The search looks among 12 crystals that contain scandium for one with a Young's modulus of 336.62 GPa, within 10.00 GPa. Each candidate is calculated in turn with r2SCAN in the unnamed code. Earlier calculations provide the volume per atom of all candidates. They are collected in the table below.

```
candidate	structure	volume per atom (Å³)
Sc2Se3	Immm	24.507
YSc3O6	Pmn2_1	11.059
Y3Sc2InP6	P3m1	21.211
Sc5InN6	P-3m1	11.587
ScGa11Ge6O30	P1	11.153
YScN2	P4/mmm	13.131
ScInTe2	R-3m	30.839
Sc6AsN5	P31m	15.815
ScIr2	cubic Laves	16.604
LaSc3N4	Cmmm	13.214
Sc2AlN3	Immm	10.421
Sc2Al4FeGe2	I4/mmm	16.947
```

In crystals that contain scandium, the volume per atom and the Young's modulus mostly move in opposite directions, as earlier results show. Those with a larger volume per atom thus tend to have a lower Young's modulus. This guided the search.

First, Sc2Al4FeGe2 is tried. It gives a Young's modulus of 153.37 GPa.

The result is below the target. So the next candidate has a smaller volume per atom: Sc2AlN3, at 10.421 Å³. It gives 394.05 GPa.

A linear estimate from the last two results gives a volume per atom of about 11.978 Å³. The closest remaining crystal is Sc5InN6, at 11.587 Å³. Its result is 358.79 GPa.

The result is above the target. So the next candidate has a larger volume per atom: YScN2, at 13.131 Å³. It gives 340.93 GPa.

The crystal meets the condition. The search took four runs.